Here we search for the strain along [11-20] under uniaxial stress that gives HfSe2 (CdI2 type) a minimum direct gap of 4.733 eV, with a tolerance of 0.010 eV, by running CAM-B3LYP calculations in VASP. The geometry of each crystal comes from an earlier relaxation with r2SCAN+D3(BJ), a separate method. Runs are available at -1.5, -1, -0.5 and 0 % and at no other settings.

To begin, we try 0 %. The result is 4.817 eV. The value from the first run, made at the end of the range, is too high. The remaining settings all lie on one side, so −0.5 % comes next. It yields 4.763 eV. A linear estimate from the last two runs points to about −0.78 %. The nearest setting available is −1 %, and there the result is 4.707 eV. None of the available settings gives a result within the tolerance. The target of 4.733 eV falls between the results for −1 % and −0.5 %, which are neighbours. The closest is −1 %, with 4.707 eV. Linear interpolation between the two results suggests the target would be met at about −0.77 %.